The exercise asked at which pressure the mean nearest-neighbour distance of TaS2 (CdI2 type) reached 2.4378 Å, within 0.0010 Å. Calculations with LDA in SIESTA were used to answer it. Calculations were limited to the settings 0, 2, 4 and 8 GPa.

A first run was made at 4 GPa. It gave 2.4315 Å.

Given a value that was too low, and given that pressure usually brings the atoms closer together, the search moved to 2 GPa. The calculation returned 2.4375 Å. This fell within the tolerance, so the search was complete after two runs.